The task is to find a crystal with a density of 3.17 g/cm³, within 0.30 g/cm³. There are 9 crystals of the CsCl type to choose from. We calculate them one by one with PBEsol in VASP 6.6.1.

The mean atomic mass is already known for every candidate. The table lists it.

| candidate | mean atomic mass (u) |
|---|---|
| PbTe | 167.40 |
| RbI | 106.18 |
| PtSn | 156.90 |
| CoMo | 77.44 |
| KI | 83.00 |
| BaCa | 88.70 |
| TlBi | 206.68 |
| CsI | 129.91 |
| GdCd | 134.83 |

For crystals of the CsCl type, earlier results link mean atomic mass and density. Where the mean atomic mass is higher, the density is mostly higher too. This helps us pick candidates. The first candidate is TlBi. Its density comes out as 11.65 g/cm³. Too high. We need a lower mean atomic mass, so we take CsI (129.91 u). It gives 4.69 g/cm³. A linear estimate through the two most recent results gives a mean atomic mass of about 113.14 u. Of the candidates still available, RbI lies nearest at 106.18 u, and its result is 4.27 g/cm³. The result is too high. A crystal with a lower mean atomic mass should help. We choose BaCa, at 88.70 u, and get 2.98 g/cm³. This crystal meets the target of 3.17 g/cm³. The search ends after four runs.